At which share of S replaced by Te does the lattice parameter a of PbS (rock salt) reach 6.00 Å, within 0.02 Å? Calculations with PET-OMat-S in UPET 0.3.1 answer this. The available settings are 0, 25, 50 and 75 %. Runs at other settings are not possible.

The search starts at 75 % with a result of 6.45 Å. Result of the first run, at the edge of the range: too high. The search therefore moves to the only side left and runs 50 %, obtaining 6.32 Å. The direction was right but the step too short. Going further, to 0 %, gives 6.00 Å. This is within the tolerance, so the search ends.

The table below lists all runs described above, in the order in which they were made.

```
share replaced (%)  a (Å)
75                   6.45
50                   6.32
0                    6.00
```